# Searching crystals of space group Pmma for a target shear modulus

Among 8 crystals of space group Pmma, I search for a shear modulus of 21.3 GPa within 4.0 GPa, using PBEsol in VASP 6.6.1 for one candidate after another.

From earlier calculations, I already have the volume per atom for every candidate:

```
candidate  volume per atom (Å³)
PtW                      15.065
MgZn                     17.152
FeNi2Pt                  11.962
CoW                      12.699
NbPt                     15.870
VPt                      13.774
ScTi                     19.760
Nb3V                     16.419
```

For crystals of space group Pmma, a larger volume per atom has mostly gone with a lower shear modulus in earlier results, and this guided my choice. The first candidate is CoW, with a shear modulus of 105.6 GPa. Since the value is above the target, I choose Nb3V, whose volume per atom is larger at 16.419 Å³. Its result is 35.7 GPa. From a straight line through the last two points, the target should lie at a volume per atom of about 17.185 Å³. Among the remaining crystals, MgZn at 17.152 Å³ is closest. It gives 19.2 GPa. It matches the target of 21.3 GPa, so the search ends with this crystal.